**Finding the biaxial strain in the (001) plane that gives Mn3WAs2P2 (Pm) a chosen density**

The question now is at which biaxial strain in the (001) plane the density of Mn3WAs2P2 (Pm) reaches 8.33 g/cm³, to within 0.02 g/cm³. I answer it with PBEsol calculations in the unnamed plane-wave code. Keep in mind that the only settings I am able to compute are 0, +1.2, +2.4 and +3.6 %.

To start, I take 0 % and get 8.68 g/cm³.

The current result is too high. I use the fact that stretching a crystal usually lowers its density, so +2.4 % is the natural next step. It gives 8.45 g/cm³.

A straight line through the last two runs reaches the target at about +3.7 %. The nearest setting available is +3.6 %, which gives 8.34 g/cm³.

This is near enough to 8.33 g/cm³, and the search is finished.